Target: a band gap of 0.998 eV for LiScS2 (R-3m), within 0.020 eV, to be reached by adjusting the biaxial strain in the (0001) plane. Runs use WC in FLEUR MaX-R8.1. Relaxation was done separately, with PBEsol, ahead of these calculations. We can run at -3, -2, -1 and 0 %, nothing in between.

Starting at 0 %: 1.334 eV. Since the first run was at the end of the range and already came out too high, the search can move in one direction only. -2 % gives 1.128 eV. A linear estimate from the last two runs points to about -3.3 %. The closest available setting, -3 %, gives 1.012 eV. The search ends with this run, as the result lies within the tolerance.